# Search over share of O replaced by S for the volume per atom of Y2O3 (Pbcn)

Y2O3 (Pbcn): vary share of O replaced by S until the volume per atom is 14.131 Å³ (tolerance 0.500 Å³). Calculated with MACE-MPA-0 using MACE 0.3.16. Runs are available only at 0, 16.7, 50, 83.3 and 100 %.

First run at 16.7 % gives 16.185 Å³. Above target, direction unknown from one point. Second run at 83.3 % gives 22.557 Å³. Further from the target after the last step. Other side, at 0 %, gives 14.453 Å³. This is within the tolerance around the target of 14.131 Å³, so the search ends here after three runs.